### A crystal with the wanted band gap among crystals of space group Amm2

Which of 9 crystals of space group Amm2 has a band gap of 2.6 eV, to within 0.1 eV? I answer it with RPBE in Quantum ESPRESSO 7.5, one candidate after another. I relaxed the crystal structures beforehand with PBE, a different method from the one behind these values. The mean atomic mass is known for all candidates, as listed below.

```
candidate   mean atomic mass (u)
Zn2Cd2SeS3                    66
WMoO6                         47
KScTi2O6                      28
KTi2BiO6                      44
KYTi2O6                       32
Zn4SeS3                       55
HfTiSi4                       56
Zr2VCo3Si3                    55
Zr2VRu3Si3                    69
```

The choice follows a trend from earlier results for crystals of space group Amm2: a higher mean atomic mass mostly comes with a smaller band gap. First comes WMoO6. Its band gap is 1.5 eV. The result falls short, so a crystal with a lower mean atomic mass comes next. For KYTi2O6 (32 u) I get 2.4 eV. A linear estimate places the target at a mean atomic mass near 29 u. Among the remaining crystals, KScTi2O6 with 28 u is closest. It gives 2.6 eV. This meets the target 2.6 eV within the tolerance, and the search ends with this crystal.